**Minimum direct gap of GeTe (R3m) as a function of pressure**

The question is which pressure brings the minimum direct gap of GeTe (R3m) to 0.696 eV, within 0.020 eV. It is answered by PBE calculations carried out with GPAW. Runs are available at 0, 1, 2 and 4 GPa and at no intermediate or further settings.

The first run, at 4 GPa, gives 0.386 eV.

With the first run at the edge of the range giving too low a value, the search could only move in one direction. 2 GPa was therefore used next and gave 0.563 eV.

The last step went in the right direction but not far enough, so the next run is at 1 GPa. It gives 0.656 eV.

The last step did not go far enough, although the direction was correct. The run at 0 GPa gives 0.743 eV.

Since 0 GPa and 1 GPa are neighbours and their results bracket 0.696 eV without either falling within the tolerance, no setting satisfies the search. The nearest result, 0.656 eV, belongs to 1 GPa. By linear interpolation the target would be reached at about 0.5 GPa.